At which share of Se replaced by S does the mean nearest-neighbour distance of SnSe (rock salt) reach 3.007 Å, within 0.005 Å? Calculations with SevenNet-0 in SevenNet answer this. Calculations are available only at the following settings: 0, 25, 50, 75 and 100 %.

We start at 100 % and obtain 2.925 Å. Since the first run already sat at one end of the range of settings and its value was too low, the remaining candidates all lie on one side of it. Of these, 50 % comes next, and it gives 2.978 Å. A linear estimate from the last two runs puts the target at about 23 %. The nearest setting we can use is 25 %, and it gives 3.004 Å. That is close enough to 3.007 Å, and the search stops after three runs.